Which thickness of a film with (100) faces gives ZnP2 (Pna2_1) a mean nearest-neighbour distance of 2.2174 Å, within 0.0006 Å? Runs with r2SCAN in the unnamed code are used to find it. Runs are available only at 4.6, 9.2, 13.8 and 18.4 Å.

At 13.8 Å, the first run gives 2.2285 Å. The result is too high. To learn the direction, a second run is made at 18.4 Å. It gives 2.2298 Å. The last step went the wrong way. The next run is at 9.2 Å, on the other side. It gives 2.2259 Å. The direction was right, and the step was too small. At 4.6 Å, further on, the result is 2.2176 Å. This value lies close enough to the target of 2.2174 Å. The search is complete.